## Finding the biaxial strain in the (11-20) plane that gives InSb (wurtzite) the wanted density

Let's find, for InSb (wurtzite), the biaxial strain in the (11-20) plane at which the density is 5.610 g/cm³, allowing 0.007 g/cm³ either way. The calculations are done with revPBE+D3(BJ) in CP2K 2026.2. The runs available to us cover -1, -0.5, 0, +0.5 and +1 %, and nothing in between.

Our first run is at −1 %, and it returns 5.710 g/cm³.

Here is the reasoning. The value is too high, and stretching a crystal usually lowers its density. Following that, we pick 0 % and get 5.644 g/cm³.

A linear estimate from the last two runs points to about +0.52 %. Taking the nearest available setting, +0.5 %, we get 5.611 g/cm³.

That is within the tolerance, so we stop.

Here are all the runs from above, listed in the order they were done.

| strain (%) | density (g/cm³) |
|---|---|
| −1 | 5.710 |
| 0 | 5.644 |
| 0.5 | 5.611 |